### Selecting from films with (11-20) faces on the basis of ionisation energy

Which of 11 films with (11-20) faces has an ionisation energy of 5.016 eV, within 0.090 eV? The ionisation energy is calculated with LDA in SIESTA for one candidate at a time. Prior to the calculations, PBEsol was used to relax the crystal structures. Earlier calculations provide the band gap for every candidate, as collected in the following table.

| candidate | crystal structure | film | band gap (eV) |
|---|---|---|---|
| Al2O3(11-20) | R3m | 9.1 Å | 3.30 |
| InF3(11-20) | R-3c | 5.4 Å | 3.23 |
| AlGaHgO4(11-20) | R3m | 6.3 Å | 1.59 |
| AlGaInSb3(11-20) | P3m1 | 4.4 Å | 1.19 |
| ZrZnO3(11-20) | R3c | 7.9 Å | 3.27 |
| Pb5SeS4(11-20) | R-3m | 4.2 Å | 1.62 |
| MgZn2S3(11-20) | P3m1 | 3.9 Å | 3.24 |
| AuGe2SbTe5(11-20) | P3m1 | 4.2 Å | 0.38 |
| AlGaSbP(11-20) | P3m1 | 6.1 Å | 0.35 |
| Zn4CdS5(11-20) | R3m | 7.7 Å | 2.55 |
| Al2InAsN2(11-20) | P3m1 | 3.5 Å | 1.83 |

The choice is guided by earlier results for films with (11-20) faces: in these, a larger band gap mostly comes with a higher ionisation energy.

To begin with, AlGaHgO4(11-20) is calculated and yields 6.659 eV.

Since the result is too high, the next candidate has a smaller band gap. This is AlGaSbP(11-20), at 0.35 eV, and it gives 5.103 eV.

Since this is within the tolerance of the target value, this crystal is the one that was looked for, found after two runs.